Calculations with CP2K at the LDA level are applied to 10 crystals that contain cadmium, one at a time, to find a crystal whose transverse speed of sound is 1.52 km/s within 0.03 km/s.

For each of the candidates, the volume per atom has already been calculated in earlier work, and these values are collected in the table below.

| candidate | structure | volume per atom (Å³) |
|---|---|---|
| CdHg2Te2S | P3m1 | 30.59 |
| ZnCdSe2 | P3m1 | 24.57 |
| Zn3CdO4 | P-4m2 | 12.46 |
| Cd2HgS3 | P3m1 | 24.52 |
| Cd2HgSeS2 | P3m1 | 25.53 |
| Cs2CdS2O6 | R-3m | 16.70 |
| Cd4Te3Se | Amm2 | 31.99 |
| Cd2SiGeAs4 | I-4 | 23.76 |
| Cd4Te3Se | Pmm2 | 31.96 |
| CdHgSeS | Pmm2 | 26.16 |

Earlier results for crystals that contain cadmium point to a common trend: where the volume per atom is larger, the transverse speed of sound is mostly lower. This relation guided the choice of candidates. The search starts with Cd2HgSeS2, for which the calculation gives 1.64 km/s. The value lies above the target, which points to a candidate whose volume per atom is larger. For CdHgSeS, with 26.16 Å³, the result is 1.53 km/s. This value matches the target of 1.52 km/s within the tolerance, so this crystal is the one sought.